The question: which of 10 point defects in crystals that contain selenium has a change in volume per atom of -1.212 %, within 0.200 %? We calculate the change in volume per atom with optB88-vdW in CP2K 2026.2, one candidate at a time. For reference, these are the distances to the site's neighbours of the candidates from earlier calculations.

| candidate | crystal structure | defect | mean distance to neighbours (Å) |
|---|---|---|---|
| MoTeSe | P-6m2 | 12.5% As, −0.75% biaxial strain in the (0001) plane | 2.5568 |
| HfSe2 | CdI2 type | 5.56% In | 2.7877 |
| W2TeSe2S | P3m1 | P-doped, cell of 24 atoms | 2.4312 |
| ReWMo2Se8 | Imm2 | 12.5% P | 2.4369 |
| PdTeSe | P3m1 | I-doped, cell of 27 atoms | 2.7916 |
| TiPt2SnSe8 | P3m1 | Sb-doped, cell of 48 atoms | 2.7946 |
| Se5S | P1 | 6.67% Sb | 2.6960 |
| TaWSeS3 | P3m1 | 16.7% Sb | 3.0276 |
| Pb2SeS | R-3m | Sb-doped, cell of 28 atoms | 3.1460 |
| Cd3Hg2Te3Se2 | R3m | Bi-doped, cell of 30 atoms | 2.8813 |

The choice is guided by earlier results for point defects in crystals that contain selenium, in which those with a larger distance to the site's neighbours mostly have a larger change in volume per atom.

The first candidate, Sb-doped TiPt2SnSe8, comes out at 0.181 %. That is too high, so next we take a crystal with a smaller distance to the site's neighbours: Se5S with 6.67% Sb, whose distance to the site's neighbours is 2.6960 Å. It gives 0.168 %. Since the result is above the target, we pick MoTeSe with 12.5% As, with a smaller distance to the site's neighbours of 2.5568 Å. Result: -1.310 %. This is the crystal we were looking for, found after three runs.